The goal is a crystal with a Young's modulus of 98.72 GPa. A deviation of up to 7.00 GPa is accepted. There are 9 crystals that contain gallium to choose from. We calculate them one by one with PBEsol in VASP 6.6.1. Earlier calculations provide the mean nearest-neighbour distance for each candidate, as listed in the table.

```
candidate    structure  mean nearest-neighbour distance (Å)
YGaO3         P6_3/mmc                               1.9866
Al2Ga2SbAs3       Pmm2                               2.4818
Y2ScGaN4           R3m                               2.2862
Ga2InN3           P3m1                               1.9679
GaIn2P3           Imm2                               2.4200
AlGaTl2Se4       I-42m                               2.6154
Ga6Sb3AsP2          Pm                               2.4628
YGaO3             P3m1                               1.9980
GaInCdTe4          I-4                               2.6884
```

Among crystals that contain gallium, earlier results link a larger mean nearest-neighbour distance to a lower Young's modulus in most cases. This guides the search.

Y2ScGaN4 is calculated first. It gives 210.03 GPa. This is too high. So a crystal with a larger mean nearest-neighbour distance is next: GaInCdTe4, with a mean nearest-neighbour distance of 2.6884 Å. It gives 41.65 GPa. The last two results suggest, on a straight line, a mean nearest-neighbour distance of about 2.5521 Å. So AlGaTl2Se4 comes next, with 2.6154 Å. It gives 42.92 GPa. This is too low. So a crystal with a smaller mean nearest-neighbour distance is next: GaIn2P3, with a mean nearest-neighbour distance of 2.4200 Å. It gives 96.07 GPa. This meets the target of 98.72 GPa, so the search ends here.